At what pressure does the density of BaZrAl2O6 (R32) reach 5.94 g/cm³, within 0.01 g/cm³? Calculations with rigid-ion Morse in LAMMPS answer this. The choice of setting is limited to 0, 2, 4 and 6 GPa.

We start at 0 GPa and get 5.75 g/cm³.

The result is too low, and pressure raises the density. So 4 GPa is the next setting. It yields 5.88 g/cm³.

A straight line through the last two runs reaches the target near 5.8 GPa. The nearest available setting is 6 GPa, which gives 5.94 g/cm³.

That is within the tolerance, so no further run is needed. Total: three runs.